The target is a volume per atom of 15.36 Å³ for BaLi4N2 (I4_1/amd), with a tolerance of 0.01 Å³, and the setting to be varied is the biaxial strain in the (110) plane. The calculations are done with PET-OMat-S in UPET. The calculations are possible at the settings -0.5, 0, +0.5 and +1 % and at no others.

Starting at +0.5 %, the calculation returns 15.28 Å³. So far the value is too low. Since stretching a crystal usually gives it more volume, the next setting should lie on the side that corrects this, and +1 % was chosen. It gave 15.35 Å³. This is within the tolerance, and the search ends here after two runs.